# Finding a crystal with a set defect formation energy among strontium vacancies

Search over 12 strontium vacancies for a defect formation energy of 4.849 eV, to within 0.300 eV. Calculations: MACE-MPA-0 in MACE, one crystal at a time.

Outward shift of the neighbours for each candidate, from earlier calculations:

```
candidate	crystal structure	defect	mean outward shift of neighbours (Å)
Sr2TiO4	Immm	Sr vacancy, −0.75% biaxial strain in the (100) plane, cell of 34 atoms	0.13
SrRuO3	Cmcm	Sr vacancy, cell of 29 atoms	0.08
Sr2ZrSnO6	I4/m	Sr vacancy, cell of 29 atoms	0.14
SrAl2	cubic Laves	Sr vacancy, cell of 47 atoms	-0.04
SrAu2O4	I4_1/a	Sr vacancy, cell of 27 atoms	0.09
SrAg2	Imma	Sr vacancy, cell of 23 atoms	-0.03
SrMg2Sb2	P-3m1	Sr vacancy, cell of 29 atoms	-0.03
Sr2HfSnO6	C2/m	Sr vacancy, cell of 29 atoms	0.25
SrHfCu2Sb4	P4mm	Sr vacancy, cell of 31 atoms	-0.02
Sr3P4	Fdd2	Sr vacancy (site 2 of 2), cell of 27 atoms	0.00
SrAl4	I4/mmm	Sr vacancy, cell of 24 atoms	-0.01
SrYPb6	Fm-3m	Sr vacancy, cell of 31 atoms	-0.11
```

Within strontium vacancies, earlier results suggest that a larger outward shift of the neighbours mostly means a higher defect formation energy. Candidates picked with that in mind.

Started with the Sr vacancy in Sr2HfSnO6. Its defect formation energy comes out at 7.878 eV. Going to a smaller outward shift of the neighbours because the value is too high: the Sr vacancy in Sr2ZrSnO6, outward shift of the neighbours 0.14 Å, result 7.997 eV. This went the wrong way. The Sr vacancy in Sr2ZrSnO6 does not follow the rule, so there is more to it than the outward shift of the neighbours. Search continues. Going to a smaller outward shift of the neighbours because the value is too high: the Sr vacancy in Sr3P4, outward shift of the neighbours 0.00 Å, result 0.805 eV. Linear estimate from the last two results: target near an outward shift of the neighbours of 0.08 Å. Closest remaining candidate is the Sr vacancy in SrRuO3 (0.08 Å). Result: 4.866 eV. Match found: this is the crystal that was looked for. Search closed.